**Finding the thickness of a film with (110) faces at which ZnS (zinc blende) attains a chosen band gap**

The aim here is to find at which thickness of a film with (110) faces the band gap of ZnS (zinc blende) comes to 3.591 eV, within 0.020 eV. I answer this with HSE06@PBE calculations in GPAW. The structures used here had been relaxed with PBEsol in advance. Calculations can be carried out only at the following settings: 3.8, 7.6, 11.4 and 15.1 Å.

The first run, at 7.6 Å, gave 3.679 eV. The result is too high, but one point cannot show the direction of change, so I added a run at 11.4 Å. This gave 3.592 eV. The result agrees with the target within the tolerance, and the search was complete after two runs.